The task is to find, among 13 crystals of space group R-3m, one with a mean nearest-neighbour distance of 2.48 Å, give or take 0.04 Å. Candidates are calculated one by one with PET-OMat-S in UPET. What we do know beforehand is the mean atomic mass of every candidate, as follows.

| candidate | mean atomic mass (u) |
|---|---|
| Ga2NiPt4Re | 145.6 |
| CoCu4 | 62.6 |
| Co3Ru2Si10 | 44.0 |
| In2FeCu4W | 90.4 |
| Zr2Ti3 | 65.2 |
| Al3In2N5 | 38.1 |
| Fe4Co3 | 57.2 |
| GdYBi2 | 166.0 |
| LaSm | 144.6 |
| SiC4 | 15.2 |
| FePd | 81.1 |
| TaW6Mo | 172.5 |
| Sr2TeS | 83.7 |

Among crystals of space group R-3m, a higher mean atomic mass has usually gone hand in hand with a larger mean nearest-neighbour distance. That pattern steers the search. For GdYBi2, the first crystal calculated, the mean nearest-neighbour distance is 3.18 Å. Since the value is above the target, a crystal with a lower mean atomic mass comes next. In2FeCu4W, whose mean atomic mass is 90.4 u, yields 2.65 Å. Joining the last two results with a straight line gives a mean atomic mass of about 66.2 u for the target, and among the remaining crystals Zr2Ti3 (65.2 u) lies nearest. Its result is 2.82 Å. Here the rule of thumb fails: the value for Zr2Ti3 moves away from the target, so the mean atomic mass cannot be all that matters. The search carries on. To bring the value down, the next choice has a lower mean atomic mass: Al3In2N5, at 38.1 u, giving 2.15 Å. From the last two results, the linear estimate is a mean atomic mass of about 51.4 u. Fe4Co3 comes nearest among those not yet tried, with 57.2 u, and gives 2.50 Å. This is the crystal being sought, so the search ends here.